Using PBE in VASP 6.6.1, we calculate the density of 9 crystals of space group P4/nmm one by one until one reaches 6.49 g/cm³ within 0.10 g/cm³.

Each candidate comes with a known mean atomic mass, listed below.

| candidate | mean atomic mass (u) |
|---|---|
| LiAgAs | 63.2 |
| ZnTl2 | 158.0 |
| Al4Ni | 33.3 |
| TiSi | 38.0 |
| Zr2Cl | 72.6 |
| MgSiN | 22.1 |
| ZrSnI | 112.3 |
| CaBeRh | 50.7 |
| ZrTiTe | 88.9 |

Earlier results for crystals of space group P4/nmm show that those with a higher mean atomic mass mostly have a higher density. This guides the choice of candidates.

1. Al4Ni comes first and gives 3.51 g/cm³.
2. Too low. The next candidate, ZrTiTe, has a higher mean atomic mass (88.9 u) and yields 5.99 g/cm³.
3. A linear estimate from the last two results suggests a mean atomic mass of about 100.1 u. Among those left, ZrSnI is nearest, at 112.3 u. Its result is 6.66 g/cm³.

The screening stops at this point. For the target of 6.49 g/cm³, the results so far and the guiding rule call for a mean atomic mass between 88.9 u and 112.3 u. None of the candidates still untried lies in that interval. Of the crystals computed, ZrSnI comes closest, with 6.66 g/cm³.